Among 14 crystals of three elements, we look for a minimum direct gap of 2.173 eV. A deviation of up to 0.060 eV is accepted. Candidates are calculated one by one with rSCAN, using GPAW. Before these calculations, the structures had been relaxed with rev-vdW-DF2.

Known in advance: the mean atomic mass of each candidate. Here it is:

| candidate | structure | mean atomic mass (u) |
|---|---|---|
| Pb2SeS | Amm2 | 131 |
| ZnSnO2 | P4mm | 54 |
| Pb2SeS | P4/mmm | 131 |
| Ge3SnS4 | Pm | 58 |
| HfCdCl6 | R-3m | 63 |
| GeSnSe2 | Pmc2_1 | 87 |
| MnPSe3 | R-3 | 65 |
| Sn4Se7S | P3m1 | 88 |
| ZrSeS | P3m1 | 67 |
| CdPbS2 | P3m1 | 96 |
| Zn2GeTe3 | P3m1 | 98 |
| W3MoSe8 | P-6m2 | 107 |
| MoTeSe | P-6m2 | 101 |
| GeSnO2 | Cm | 56 |

Earlier results for crystals of three elements show that a higher mean atomic mass mostly goes with a smaller minimum direct gap. This guides the choice.

The first candidate is CdPbS2. Its minimum direct gap comes out at 1.812 eV.

Too low. We move to a lower mean atomic mass and pick GeSnSe2, whose mean atomic mass is 87 u. This gives 1.164 eV.

GeSnSe2 breaks the rule of thumb. Its result moved away from the target. Clearly mean atomic mass is not the only factor. We go on. Since the result is too low, we choose a crystal with a lower mean atomic mass. This is Ge3SnS4, at 58 u. Its result is 1.393 eV.

The result is below the target. Next: a crystal with a lower mean atomic mass, namely ZnSnO2 (54 u). Result: 2.158 eV.

That matches the target. The search stops here.